In this example we search 8 crystals that contain niobium for one with an elastic constant C12 of 86 GPa, within 5 GPa. Each candidate's elastic constant C12 is calculated in turn with MACE-MPA-0 in MACE.

The table below lists the volume per atom of each candidate, taken from earlier calculations.

| candidate | volume per atom (Å³) |
|---|---|
| HfTa2NbCo6Ge2 (P3m1) | 13.376 |
| HfNbSe4 (P-4m2) | 22.843 |
| Nb2Cd3As4 (P-43m) | 24.754 |
| NbV2C3 (P-3m1) | 9.813 |
| ZrNbN2 (P4/mmm) | 11.637 |
| KLiNbBiO6 (R3) | 13.847 |
| NbAlWC (P6_3mc) | 13.813 |
| NbSi2 (I4/mmm) | 14.718 |

In earlier results for crystals that contain niobium, the volume per atom and the elastic constant C12 mostly move in opposite directions, with a larger volume per atom going with a lower elastic constant C12. This tells us which candidate to pick.

1. Our first calculation is for NbV2C3, and it gives 179 GPa.
2. Too high. Following the rule of thumb, we move to a larger volume per atom and try NbSi2 (14.718 Å³), which gives 130 GPa.
3. That is too high, so we pick a crystal with a larger volume per atom: HfNbSe4, whose volume per atom is 22.843 Å³. It gives 88 GPa.

That is close enough to the target of 86 GPa, so the search ends with this crystal.